The search looked for a band gap of 1.039 eV, within 0.200 eV, among 12 crystals that contain nitrogen. Each candidate was calculated in turn in GPAW 26.7.0 at the revPBE level. The geometries used here came from an earlier relaxation with LDA. The candidates are listed below with their known mean atomic mass.

| candidate | mean atomic mass (u) |
|---|---|
| Y3Ga2In3N8 (Cm) | 53.92 |
| AlGaPN (P3m1) | 35.42 |
| ScAlN2 (Pmmn) | 24.99 |
| Si3N4 (P6_3/m) | 20.04 |
| MgGeN2 (Pna2_1) | 31.24 |
| Sc2AlInN4 (Pmm2) | 35.97 |
| SiGeN2O (Cc) | 28.95 |
| GaInN2 (Pmn2_1) | 53.14 |
| MgSiN2 (Pna2_1) | 20.10 |
| Ge3N4 (P6_3/m) | 39.13 |
| Y3Al2In3N8 (Cm) | 48.57 |
| Sn3N4 (P6_3/m) | 58.88 |

In earlier results for crystals that contain nitrogen, those with a higher mean atomic mass tended to have a smaller band gap. Candidates were chosen with this in mind.

For the first candidate, SiGeN2O, the result was 4.174 eV. To bring the value down, Y3Ga2In3N8 was calculated next, its mean atomic mass being 53.92 u and thus higher. The result was 1.111 eV. With this result the crystal sought was found, and no further candidates were calculated.